Find the thickness of a hydrogen-capped film with (111) faces at which Si (diamond) has a minimum direct gap of 1.595 eV, within 0.020 eV. The runs use PBE in Quantum ESPRESSO. Only the settings 6.3, 9.4, 12.6 and 15.7 Å can be used for runs.

Start at 9.4 Å: the result is 1.747 eV. This is too high, and one run cannot show which way to go, so a second run is made at 6.3 Å. It gives 1.940 eV.

Moving this way made things worse. A run at 15.7 Å, on the other side, gives 1.602 eV. This is within the tolerance, and the search stops here, after three runs.

The following table summarizes every run described above, in order.

```
thickness (Å)  minimum direct gap (eV)
9.4                              1.747
6.3                              1.940
15.7                             1.602
```